Using VASP with PBE, we search for the strain along [010] under uniaxial stress at which TiSi2 (Cmcm) has a uniaxial stress of -3.8 GPa, to within 0.3 GPa. Runs can be done at -2, -1, +1 and +2 %, but not at any setting in between or beyond.

The search begins at +1 %, with a result of 1.7 GPa.

The current result is too high. Given that more stretching needs more tensile stress, the setting -1 % is the sensible next step, and it yields -1.7 GPa.

A straight line through the last two runs reaches the target at about -2.2 %. The nearest available setting is -2 %, which gives -3.6 GPa.

That falls close enough to -3.8 GPa, and the search is done.